Target band gap: candidates among crystals that contain arsenic

The aim is to find, among 12 crystals that contain arsenic, one with a band gap of 2.122 eV to within 0.200 eV. Each candidate is calculated in turn with GLLB-SC in GPAW. Structures used here come from earlier relaxations with PBEsol. The following table gives the known mean atomic mass for all candidates.

| candidate | structure | mean atomic mass (u) |
|---|---|---|
| AlAsO4 | I-4 | 28 |
| AlIn3As2P2 | Cm | 73 |
| Ga3As2P | Cm | 65 |
| BAs | zinc blende | 43 |
| B3AsP2 | Pmm2 | 28 |
| Cs2AgAsBr6 | Fm-3m | 93 |
| Al8AsP7 | Cm | 32 |
| Li6NbAsO8 | P2 | 21 |
| AlGa2As2P | Imm2 | 58 |
| Ga4As3P | Pmm2 | 67 |
| Al3Ga2InAs6 | Pm | 65 |
| Ga3AlAs4 | P-43m | 67 |

For crystals that contain arsenic, earlier results link a higher mean atomic mass to a smaller band gap in most cases. Candidates are picked with this in mind.

The first result, for Al3Ga2InAs6, is 1.476 eV.

The result falls short of the target. We move to a lower mean atomic mass and take AlGa2As2P (58 u), which yields 2.000 eV.

This crystal falls within the tolerance and is therefore the match. The search took two runs.